At which strain along [001] under uniaxial stress does the volume per atom of Al4SbAsP2 (Pmm2) reach 22.930 Å³, within 0.020 Å³? Answered by PBEsol calculations in VASP. Choice of setting is restricted to -1.5, 0, +1.5 and +3 %.

Beginning at 0 %: 23.046 Å³.

Because stretching a crystal usually gives it more volume and the current value is too high, −1.5 % is tried next. It gives 22.932 Å³.

That meets the target of 22.930 Å³ within tolerance after two runs. Search complete.